For HfTi3O8 (Cm), we want a volume per atom of 12.803 Å³ (within 0.030 Å³) and ask which biaxial strain in the (001) plane gives it. Calculations with PBEsol in the unnamed code were used to find out. Only the settings 0, +1.2, +2.4 and +3.6 % were possible for the runs.

The first run, at 0 %, gives 12.466 Å³.

So far the value is too low. We know that stretching a crystal usually gives it more volume, so the next step was +2.4 %, which gave 12.793 Å³. That is within the tolerance, so the search stops here.